### Search among crystals of space group I4_1md that contain oxygen for a target density

This search looked for a density of 8.51 g/cm³, within 0.09 g/cm³, among 9 crystals of space group I4_1md that contain oxygen. The density was computed candidate by candidate with r2SCAN in GPAW 26.7.0.

The candidates and their known mean atomic masses are listed below.

| candidate | mean atomic mass (u) |
|---|---|
| SiPbO4 | 49.88 |
| NbRhO4 | 43.30 |
| TaAlO4 | 45.32 |
| TaVO4 | 49.31 |
| IrWO4 | 73.34 |
| ScTaO4 | 48.32 |
| TaRhO4 | 57.98 |
| TiSiO4 | 23.32 |
| RhSbO4 | 48.11 |

Among crystals of space group I4_1md that contain oxygen, a higher mean atomic mass had mostly gone with a higher density in earlier results. The search used this as a guide, within crystals of space group I4_1md that contain oxygen only. The first candidate was ScTaO4, with a calculated density of 6.76 g/cm³. The result lay below the target. The next candidate, TaRhO4, had a higher mean atomic mass (57.98 u) and gave 8.52 g/cm³. This was the crystal sought, and the search for 8.51 g/cm³ ended after two runs.